The question is at which number of layers the band gap of HfSeS (P3m1) comes to 0.61 eV, within 0.01 eV. It was answered by calculations with PBE using GPAW 26.7.0. The geometries were taken from an earlier relaxation with PBE+D3(BJ). Runs are restricted to the settings 1, 2, 3 and 5 layers.

A first run was made at 1 layer and gave 0.73 eV. With the first run placed at the end of the range and its value found to be too high, the settings on one side were excluded. The calculation at 2 layers followed and gave 0.64 eV. Continuing in the same direction, a run was made at 3 layers, which yielded 0.61 eV. This lies within the tolerance, and the search was ended after three runs.

The calculations described above are collected in the table that follows, in the order in which they were made.

| layers | band gap (eV) |
|---|---|
| 1 | 0.73 |
| 2 | 0.64 |
| 3 | 0.61 |